**Search among crystals that contain sulfur for a target mean nearest-neighbour distance**

Among 15 crystals that contain sulfur, a crystal is sought whose mean nearest-neighbour distance is 2.52 Å, within 0.02 Å. Each candidate is calculated in turn with PBEsol, using VASP 6.6.1. The following table lists the mean atomic mass of each candidate, which is already known.

| candidate | mean atomic mass (u) |
|---|---|
| MnCu2PbS4 (I-42m) | 64.68 |
| Cu3BiS3 (R-3) | 70.83 |
| ZrHf3S8 (Cmmm) | 73.60 |
| Cs2CdSeSO6 (R-3m) | 53.20 |
| Hg4Se3S (Pm) | 133.92 |
| YCuS2 (P-4m2) | 54.14 |
| CdHgS2 (Pca2_1) | 94.28 |
| BaFe2S4 (P6_322) | 53.89 |
| FeMo4S8 (F-43m) | 53.55 |
| CaWS4 (I4_1/a) | 58.69 |
| Mg6Cd2Se3S5 (P3m1) | 47.99 |
| Zn4S3O (Cm) | 46.71 |
| ZnHg3Se2S2 (Pmm2) | 111.15 |
| Be3Hg2SeS4 (R3m) | 63.54 |
| ZnCd3Se2S2 (Pm) | 78.08 |

Among crystals that contain sulfur, a higher mean atomic mass has in earlier results mostly gone with a larger mean nearest-neighbour distance. The search makes use of this.

The calculation for ZnCd3Se2S2, the first candidate, gives a mean nearest-neighbour distance of 2.47 Å. The result falls short of the target, so the search turns to a higher mean atomic mass. With CdHgS2, whose mean atomic mass is 94.28 u, the value is 2.53 Å. With the target at 2.52 Å, this result is close enough, and the search concludes with this crystal.